Among 14 crystals of three elements, a formation energy of -2.2862 eV/atom (tolerance 0.0900 eV/atom) is sought. Each candidate is calculated in turn with r2SCAN using the unnamed plane-wave code.

For all candidates, the mean atomic mass is known beforehand:

| candidate | mean atomic mass (u) |
|---|---|
| VGaO4 (Cmmm) | 30.78 |
| Ta2AlW (P4_2/mmc) | 143.18 |
| ZrTi2N3 (Immm) | 38.16 |
| NbRhIr2 (P4/mmm) | 145.06 |
| TiNbN2 (Pmm2) | 42.20 |
| TiNbC2 (I4_1/amd) | 41.20 |
| CsNaTe (P4/nmm) | 94.50 |
| NbInO4 (Cmmm) | 45.29 |
| MgWS4 (P2/c) | 56.06 |
| AlInP2 (P4/mmm) | 50.94 |
| ZnCd2Ag (Heusler) | 99.52 |
| NiRu2Si6 (I4/mmm) | 47.70 |
| AgSnBi (R-3m) | 145.19 |
| Si5SnC6 (P3m1) | 27.60 |

Trend from earlier results, limited to crystals of three elements: higher mean atomic mass, mostly higher formation energy. Candidates are picked accordingly.

First calculated: TiNbN2, at -1.4311 eV/atom.

This is too high, so the next candidate has a lower mean atomic mass: VGaO4, with 30.78 u. It gives -2.2378 eV/atom.

This is the crystal that was looked for, after two runs.